Calculations with PBE+D3(BJ) in GPAW were used to find at which number of layers the electron affinity of InS (P6_3/mmc) came to 4.747 eV, within 0.020 eV. No runs were possible at settings other than 1, 2, 3 and 4 layers.

The starting point was 3 layers, where the value came out as 4.822 eV.
The result lay above the target, and a second point was needed to find the direction. At 1 layer the value was 4.554 eV.
The target was enclosed by the results at 1 layer and 3 layers, and 2 layers, lying between them, came next. The value there was 4.739 eV.
This met the target within the tolerance. In all, three runs were made.